We now seek, among 11 crystals that contain germanium, a crystal with a minimum direct gap of 2.0 eV, allowing 0.1 eV. The minimum direct gap is obtained with PBEsol in VASP 6.6.1 for one candidate after another. Earlier calculations give the formation energy of every candidate. These values are collected in the following table.

| candidate | structure | formation energy (eV/atom) |
|---|---|---|
| TiSi2GeO8 | Pm | −2.6100 |
| Si6GeSn | R3m | 0.0682 |
| Ge2Bi2Te3Se2 | Cm | −0.1549 |
| La2MgGeO6 | P4/mmm | −2.8793 |
| HfGeO4 | P4/nbm | −2.7110 |
| HfGeO4 | Amm2 | −2.5074 |
| Ti2GeSnO8 | Cmm2 | −2.4150 |
| Si2GePbO8 | C2 | −1.9883 |
| GeSnS4 | I-4 | −0.3330 |
| SrGaGeH | P3m1 | −0.5334 |
| Zr2SiGe3N8 | Cm | −0.6279 |

For crystals that contain germanium, previous results indicate that the formation energy and the minimum direct gap tend to move in opposite directions, those with a higher formation energy mostly having a smaller minimum direct gap. We use this to pick candidates. The first candidate is SrGaGeH, whose minimum direct gap comes out as 0.4 eV. The result lies below the target. We therefore turn to a crystal with a lower formation energy, namely Si2GePbO8 (−1.9883 eV/atom), and obtain 2.0 eV. Since the result is within the tolerance, the search has found its crystal.